Searching among films that contain bismuth for a chosen ionisation energy

Here, 13 films that contain bismuth are candidates for an ionisation energy of 4.9 eV, with a tolerance of 0.1 eV. Their ionisation energies are calculated singly with r2SCAN, run in the unnamed plane-wave code, until one fits. Earlier calculations provide the mean nearest-neighbour distance of each candidate, as listed below.

| candidate | crystal structure | film | mean nearest-neighbour distance (Å) |
|---|---|---|---|
| LaBiO4(001) | C2/c | 4.1 Å | 2.15 |
| AlBiO3(11-20) | R3c | 8.1 Å | 1.91 |
| NaBiS2(11-20) | R-3m | 8.1 Å | 2.62 |
| Na3Bi(110) | Fm-3m | 16.1 Å | 3.18 |
| BaAgBi(11-20) | P6_3/mmc | 7.4 Å | 3.03 |
| SrBiIO2(100) | Cmcm | 5.9 Å | 2.45 |
| GaBiTeO6(11-20) | P312 | 7.8 Å | 1.92 |
| Sr2Ca2BiSbO(100) | I4mm | 4.8 Å | 2.70 |
| CdSiBi2(110) | I-42d | 6.9 Å | 2.71 |
| Cd2Ag3BiO6(010) | C2/m | 5.1 Å | 2.09 |
| LaNiBi(110) | half-Heusler | 7.0 Å | 2.73 |
| CuBiTeO(100) | P4/nmm | 10.0 Å | 2.36 |
| NbBiO4(110) | Cmc2_1 | 7.6 Å | 1.97 |

Among films that contain bismuth, previous calculations indicate that a larger mean nearest-neighbour distance usually goes with a lower ionisation energy. This trend informs which candidate to examine next.

The first candidate is GaBiTeO6(11-20), whose ionisation energy comes out as 7.3 eV. Too high, then. Moving to a larger mean nearest-neighbour distance leads to NaBiS2(11-20) (2.62 Å), for which the calculation returns 4.9 eV. This crystal is therefore the one sought, and the search ends here.